Which of these 13 crystals that contain arsenic reaches a minimum direct gap of 1.096 eV? A miss of up to 0.060 eV is allowed. We compute the minimum direct gap of one candidate after another, using LDA in ABINIT. The structures were relaxed beforehand with PBEsol. The mean atomic mass is already known for every candidate. It is listed below.

| candidate | structure | mean atomic mass (u) |
|---|---|---|
| Li6AsN | P-6m2 | 16.3 |
| AlInAs2 | P-4m2 | 72.9 |
| Ga2AsP | P3m1 | 61.3 |
| AlBAs2 | P-4m2 | 46.9 |
| GaIn2AsP2 | I-4m2 | 72.7 |
| BAs | wurtzite | 42.9 |
| Al4SbAsP2 | Pmm2 | 45.8 |
| Al3InAs4 | P-43m | 61.9 |
| Al2GaAs3 | I-4m2 | 58.1 |
| AlGa4As5 | I-4 | 68.0 |
| Al4SbAs3 | P3m1 | 56.8 |
| K2TaAsO6 | Fm-3m | 43.0 |
| GaAl3As4 | P-43m | 56.3 |

Earlier results for crystals that contain arsenic show a pattern. Those with a higher mean atomic mass mostly have a smaller minimum direct gap. This guides our choice.

1. We begin with AlInAs2. It gives 0.496 eV.
2. That is too low. So we pick a crystal with a lower mean atomic mass: GaAl3As4, whose mean atomic mass is 56.3 u. It gives 1.134 eV.

That is the crystal we wanted. It took two runs.